**Matching a required maximum zone-centre phonon frequency without LO shift within crystals of space group R3m**

We search 11 crystals of space group R3m for a maximum zone-centre phonon frequency without LO shift of 606.33 cm⁻¹ within 20.00 cm⁻¹, running PET-OMat-S in UPET on one candidate after another.

Each candidate's mean atomic mass is already known and appears below.

| candidate | mean atomic mass (u) |
|---|---|
| Al4GaN5 | 24.8 |
| GaAlN2 | 31.2 |
| LiGaTe2 | 83.0 |
| Al3CoN | 30.8 |
| Mg3HgTe3Se | 91.9 |
| Al3In2As3P2 | 59.7 |
| MgZn3CdS5 | 49.3 |
| Sc3HfRu8 | 93.5 |
| AgPd3Sn | 109.2 |
| AlGa3InP5 | 50.6 |
| Cd6HgTe7 | 126.3 |

Earlier results show a trend within crystals of space group R3m. A higher mean atomic mass mostly comes with a lower maximum zone-centre phonon frequency without LO shift, which points to the next candidate.

The search begins with Cd6HgTe7. Its maximum zone-centre phonon frequency without LO shift comes out at 145.52 cm⁻¹.

The result falls short of the target. We move to a lower mean atomic mass and take AlGa3InP5 (50.6 u), which yields 441.47 cm⁻¹.

To raise the value, we pick a crystal with a lower mean atomic mass, Al3CoN at 30.8 u. It gives 616.67 cm⁻¹.

This crystal meets the target of 606.33 cm⁻¹, so the search ends after three runs.